The question is at which pressure the mean nearest-neighbour distance of HfSn3Se8 (P-4m2) reaches 2.611 Å, within 0.003 Å. Calculations with PBE+D3(BJ) in VASP 6.6.1 are used to answer it. Calculations are available only at 0, 2, 4 and 8 GPa.

The search begins at 0 GPa, which yields 2.638 Å. The value so far is too high. It is known that pressure usually brings the atoms closer together. The next run therefore uses 4 GPa, which gives 2.609 Å. This result is within the tolerance. No further run is needed.